### Search over share of Sr replaced by Ba for a target formation energy of Sr6SnPbO2 (P4/mmm)

At which share of Sr replaced by Ba does the formation energy of Sr6SnPbO2 (P4/mmm) come to −1.622 eV/atom, within 0.006 eV/atom? I used LDA calculations in GPAW 26.7.0 to find out. I can only run the calculation at the following settings: 0, 33.3, 50, 83.3 and 100 %.

A first calculation at 83.3 % gives −1.576 eV/atom.
This is above the target. To learn which way to go, I made a second run at 50 % and obtained −1.606 eV/atom.
The linear estimate from the last two runs is about 32 %. I used 33.3 %, the nearest setting available, and it gives −1.622 eV/atom.
With this result the search is finished, after three runs in total.

All runs are collected in the following table in the order in which they were carried out.

| share replaced (%) | formation energy (eV/atom) |
|---|---|
| 83.3 | −1.576 |
| 50 | −1.606 |
| 33.3 | −1.622 |